The question is this. At what biaxial strain in the (001) plane does the minimum direct gap of HfO2 (I4_1/amd) reach 6.809 eV, within 0.010 eV? We answer it with G0W0@PBEsol calculations in VASP. Structural relaxation was done first, with PBEsol, not with the method used for the values here. The available settings are -1, -0.5, 0, +0.5 and +1 %. No others can be run.

A first calculation at +0.5 % gives 6.678 eV. This falls short of the target. One result alone does not show the direction, so the next run is at 0 %. It returns 6.742 eV.

A linear estimate from the last two points puts the target near -0.52 %. We run at -0.5 %, the closest setting on offer, and get 6.807 eV. That is close enough to 6.809 eV. The search stops after three runs.